Finding a target Debye temperature among crystals of three elements

This search goes through 11 crystals of three elements to find one with a Debye temperature of 123.2 K within 20.0 K. Candidates are calculated one by one using PET-OMAD-S in UPET 0.3.1.

For each candidate, the mean nearest-neighbour distance is known from previous calculations:

```
candidate	structure	mean nearest-neighbour distance (Å)
CoNiSi4	P4/mmm	2.301
HfSi2C3	Cmc2_1	1.930
LiSnSb	Cmc2_1	2.943
CsRb3Br4	Pm-3m	3.474
TaMoN	P3m1	2.119
Si7Ge2C	Cm	2.184
TiAlCu2	Heusler	2.579
Na2IBr	P4/mmm	3.090
AlIn6As7	I-4m2	2.602
Ti3PbB	Pm-3m	2.335
CaMgTe2	P3m1	2.847
```

We can use a trend from earlier results here. For crystals of three elements, those with a larger mean nearest-neighbour distance mostly have a lower Debye temperature. First we calculate Si7Ge2C and get 530.0 K. To bring the result down, we choose CsRb3Br4, whose mean nearest-neighbour distance of 3.474 Å is larger. Its result is 131.4 K. Its value is close enough to 123.2 K, which makes it the crystal we wanted. The search took two runs.